Which of 12 crystals that contain cadmium has an effective electron mass of 0.052 mₑ, within 0.010 mₑ? Candidates are calculated one by one, using PW91 in SIESTA.

The band gap of each candidate is known from earlier calculations and is listed below.

| candidate | structure | band gap (eV) |
|---|---|---|
| CdHgS2 | Pmn2_1 | 0.394 |
| CsRbCd2F6 | Fm-3m | 3.268 |
| MgCd4SeS4 | R3m | 0.949 |
| Cd4HgS5 | R3m | 0.656 |
| Cd6SeS5 | P3m1 | 0.860 |
| Mg2Zn2CdO5 | R3m | 0.865 |
| Mg4CdS5 | R3m | 2.350 |
| CdSn3O4 | Cm | 0.397 |
| MgGa3InCdO8 | R3m | 1.702 |
| CdS | P6_3mc | 1.173 |
| Zn3CdO4 | Cm | 0.446 |
| ZnBe2Cd4HgSe8 | Cm | 0.775 |

Past results for crystals that contain cadmium suggest that a larger band gap mostly means a larger effective electron mass, and this is used to guide the search. CdSn3O4 was calculated first and gives 0.437 mₑ. Since the value is too high, the search moves to a smaller band gap and takes CdHgS2 (0.394 eV), which yields 0.053 mₑ. That matches the target of 0.052 mₑ, so this is the crystal being looked for.